The task is to find, among 12 crystals that contain mercury, a crystal with a formation energy of −0.5094 eV/atom, to within 0.0400 eV/atom. Each candidate is calculated separately with PBE in Quantum ESPRESSO.

The following table gives the known mean atomic mass for each candidate.

| candidate | structure | mean atomic mass (u) |
|---|---|---|
| Hg6PbS7 | R3m | 117 |
| MgHgSe2 | P6_3mc | 96 |
| Hg2TeS | Cm | 140 |
| Mg3Hg3As2P | P-6 | 95 |
| MnHgPb2O4 | P4/mmm | 92 |
| SrHgPbSe3 | P-6 | 122 |
| Zn7HgSeS7 | Pm | 60 |
| Zr4CoHg | I422 | 104 |
| HgSnSe2 | R-3m | 119 |
| MgHgW2O8 | P2 | 60 |
| HgPb3Te4 | R-3m | 167 |
| Hg2WO4 | I4/mmm | 93 |

The search is guided by earlier results for crystals that contain mercury: where the mean atomic mass is higher, the formation energy is mostly higher too.

1. For MgHgW2O8, the first candidate, the calculation gives −1.9333 eV/atom.
2. The value is too low. Hg2TeS, with a higher mean atomic mass of 140 u, comes next and gives −0.1028 eV/atom.
3. Drawing a straight line through the last two results gives a mean atomic mass of about 122 u for the target. Next, then, is SrHgPbSe3 (122 u), with −0.5347 eV/atom.

The result matches the target of −0.5094 eV/atom, so this is the crystal sought. The search ends after three runs.